Controlling the lattice parameter b of Si8Ge3C5 (Pm) through the pressure

The question addressed here was at which pressure the lattice parameter b of Si8Ge3C5 (Pm) would equal 2.900 Å to within 0.007 Å. It was answered with r2SCAN calculations in VASP. The grid of settings comprised 0, 5, 10 and 20 GPa only.

At 0 GPa, the initial calculation yielded 2.977 Å. The run so far had given a value that was too high. The next setting, 10 GPa, was taken on the side indicated because pressure usually shortens the lattice parameters. It yielded 2.900 Å. The result met the target of 2.900 Å within the tolerance, so no further runs were made.